**Picking from crystals that contain zirconium by effective hole mass**

Goal: which of 10 crystals that contain zirconium has an effective hole mass of 0.309 mₑ, within 0.020 mₑ? Effective hole mass calculated one candidate at a time, with PBE+D3(BJ) in VASP. The table lists the band gap for each candidate. These values come from earlier calculations.

\begin{tabular}{lrr}
\hline
candidate & structure & band gap (eV) \\
\hline
ZrHfSeS3 & Pm & 0.568 \\
ZrZnI6 & R3 & 1.376 \\
Zr2BrN2Cl & R3m & 1.602 \\
ZrHf2PtS8 & P-1 & 0.513 \\
Zr2HfSnS8 & Cm & 0.512 \\
ZrTiI8 & P2 & 1.019 \\
ZrGePb2O6 & Pmm2 & 2.231 \\
Zr2Sn2SeS7 & P3m1 & 0.385 \\
Zr2HfSeS5 & P3m1 & 0.333 \\
ZrBrN & R-3m & 1.435 \\
\hline
\end{tabular}

Earlier results on crystals that contain zirconium: band gap and effective hole mass mostly rise together. A larger band gap usually means a larger effective hole mass. This guides which candidate to try.

1. Began with Zr2HfSnS8, which gives 0.638 mₑ.
2. Over target, so smaller band gap next. Candidate Zr2HfSeS5, band gap 0.333 eV. Result: 0.303 mₑ.

This crystal is the one we wanted. Search done after two runs.